Which of 10 crystals that contain tin has a mean nearest-neighbour distance of 2.0518 Å, within 0.0200 Å? The mean nearest-neighbour distance is calculated for one candidate at a time with PET-OMAD-S in UPET. For all candidates the mean atomic mass is known in advance.

| candidate | structure | mean atomic mass (u) |
|---|---|---|
| Cu4AuSn | C2 | 94.98 |
| Li4Cd2GeSnS8 | Pm | 43.77 |
| PtSnTe4 | P2/m | 137.36 |
| GeSn5N8 | F-43m | 55.59 |
| Si2Sn3Pb3 | P3m1 | 129.24 |
| Cd2Sn2AsP3 | Fmm2 | 78.76 |
| SnPbSeS | P4/mmm | 109.24 |
| Si4Ge3Sn | Pm | 56.12 |
| Na2MgSn | P6_3/mmc | 47.25 |
| SnS2 | rutile | 60.94 |

For crystals that contain tin, earlier results link mean atomic mass and mean nearest-neighbour distance. A higher mean atomic mass usually comes with a larger mean nearest-neighbour distance. The next candidate is chosen on this basis.

PtSnTe4 goes first and gives 2.7867 Å.

The value is too high. So the next pick is GeSn5N8, whose mean atomic mass is lower, at 55.59 u. It gives 2.0534 Å.

This is the crystal sought. The search took two runs.